The target is a mean nearest-neighbour distance of 2.46 Å ± 0.01 Å for CdS (zinc blende). The required pressure is found from LDA runs in SIESTA 5.4.2. Calculations are available only at 0, 1, 2 and 4 GPa.

We begin at 0 GPa and obtain 2.50 Å. With the value too high, the next step follows from physics: pressure usually brings the atoms closer together. Hence 2 GPa, giving 2.48 Å. From a straight line through the last two points, the target lies near 4.0 GPa. The run at 4 GPa, closest to it, yields 2.46 Å. This meets the target of 2.46 Å within tolerance, ending the search after three runs.